For SiGe (zinc blende), we searched for the pressure at which the mean nearest-neighbour distance equals 2.404 Å to within 0.001 Å, using PET-OMat-S as implemented in UPET. Only the settings 0, 0.5, 1, 1.5 and 2 GPa are accessible in these calculations.

The first run, at 0 GPa, gives 2.425 Å.
At this point the value is too high. It is known that pressure usually brings the atoms closer together. Following this, we chose 1 GPa, which gives 2.414 Å.
The linear estimate based on the last two runs is about 1.91 GPa. At 2 GPa, the nearest setting available, the result is 2.404 Å.
This value is close enough to the target of 2.404 Å, and no further runs are needed.